## Finding the strain along [1-100] under uniaxial stress that gives Ga2SeS (P6_3mc) the wanted mean nearest-neighbour distance

For Ga2SeS (P6_3mc), the aim was to find the strain along [1-100] under uniaxial stress at which the mean nearest-neighbour distance reaches 2.419 Å, to within 0.001 Å. The calculations were made with PBE+D3 in SIESTA. Only the settings -2, -1, 0, +1 and +2 % can be run, and no values in between.

A first run at 0 % gave a value of 2.433 Å. It is known that stretching a crystal usually moves its atoms apart. As the value was too high, the next run used −1 %, and the result was 2.426 Å. On a straight line through the two latest runs, the target falls at about −2.0 %. The run at −2 %, the closest available, gave 2.419 Å. As this is within the tolerance, no further runs were needed. The search took three runs in total.